At which biaxial strain in its plane does the electron affinity of BiSbTe3 (single layer) reach 4.14 eV, within 0.05 eV? Calculations with PBEsol in VASP answer this. Runs could be performed at -3, -1.5, 0, +1.5 and +3 % and at no other settings.

Starting at 0 %, the value obtained is 4.37 eV. The value exceeds the target, and with only one run the direction is unknown. A second run at +3 % gives 4.83 eV.

Drawing a straight line through the last two results puts the target near -1.5 %, so the next run is at -1.5 %, the closest setting available. It gives 4.13 eV. The result falls within the tolerance, which concluded the search.